The question is which of 9 films with (100) faces has an electron affinity of 1.71 eV, within 0.20 eV. Candidates were calculated one after another with optB88-vdW using SIESTA. The crystal structures had previously been relaxed with PBE.

The candidates are listed below together with their band gap, as determined in earlier calculations.

| candidate | crystal structure | film | band gap (eV) |
|---|---|---|---|
| Si2CN4(100) | Aea2 | 8.3 Å | 3.571 |
| HfGeO4(100) | Cmmm | 9.8 Å | 0.383 |
| Cd5TeSe4(100) | I-4m2 | 6.7 Å | 1.323 |
| SrCaH4(100) | Pmn2_1 | 5.6 Å | 3.556 |
| In2SbAs(100) | P-4m2 | 11.4 Å | 0.378 |
| SiGeO4(100) | Cmmm | 6.1 Å | 2.882 |
| HfO2(100) | P4_2/nmc | 10.8 Å | 3.816 |
| NbVO4(100) | Imm2 | 4.0 Å | 0.277 |
| BaLaGaO4(100) | I4mm | 4.0 Å | 2.637 |

For films with (100) faces, earlier results indicate that the electron affinity is mostly smaller where the band gap is larger. This was taken into account when the candidates were chosen. A value of 4.28 eV was obtained for the first candidate, In2SbAs(100). Too high a result led to the choice of a crystal with a larger band gap, namely BaLaGaO4(100) (2.637 eV), which yielded 1.62 eV. The result matches the target of 1.71 eV, and the search among the crystals was ended.